# Search among crystals that contain copper for a wanted Young's modulus

This search went through 12 crystals that contain copper to find one with a Young's modulus of 34.8 GPa, within 6.0 GPa, with the Young's modulus obtained for each candidate in turn from MACE-MPA-0 calculations in MACE. Earlier calculations had given the volume per atom for every candidate. The values were as follows.

```json
[
  {"candidate": "Al8Cu3Rh", "structure": "C2", "volume per atom (Å³)": 15.07},
  {"candidate": "ZnCuPb2O6", "structure": "R3", "volume per atom (Å³)": 12.54},
  {"candidate": "NiCu2Sn", "structure": "Pmn2_1", "volume per atom (Å³)": 13.82},
  {"candidate": "Cu5Pt", "structure": "Cmmm", "volume per atom (Å³)": 12.70},
  {"candidate": "AlCuRh", "structure": "P3m1", "volume per atom (Å³)": 13.64},
  {"candidate": "Nb2CuRu", "structure": "P4/mmm", "volume per atom (Å³)": 15.74},
  {"candidate": "NiCu3Ru2", "structure": "P-3m1", "volume per atom (Å³)": 12.61},
  {"candidate": "Li2TlCuO2", "structure": "I4mm", "volume per atom (Å³)": 12.81},
  {"candidate": "CaCu2GeTe4", "structure": "Aem2", "volume per atom (Å³)": 29.56},
  {"candidate": "La2InCu", "structure": "P4/mmm", "volume per atom (Å³)": 27.52},
  {"candidate": "Co2Ni3Cu", "structure": "Cm", "volume per atom (Å³)": 11.11},
  {"candidate": "Co2Cu3AuSn6", "structure": "P312", "volume per atom (Å³)": 19.23}
]
```

Earlier results for crystals that contain copper showed that those with a larger volume per atom mostly had a lower Young's modulus, and this guided the choice of candidates. The first candidate was Al8Cu3Rh, whose Young's modulus came out at 112.2 GPa. The result was above the target, and we moved to a larger volume per atom with Co2Cu3AuSn6 (19.23 Å³), which gave 85.2 GPa. A linear estimate based on the last two results gave a volume per atom of about 27.00 Å³. La2InCu, with 27.52 Å³, came nearest of the candidates left and gave 49.1 GPa. Since the value was too high, the next candidate had a larger volume per atom. This was CaCu2GeTe4, with a volume per atom of 29.56 Å³, and it gave 36.0 GPa. That result matched 34.8 GPa within the tolerance, so the search stopped after four runs.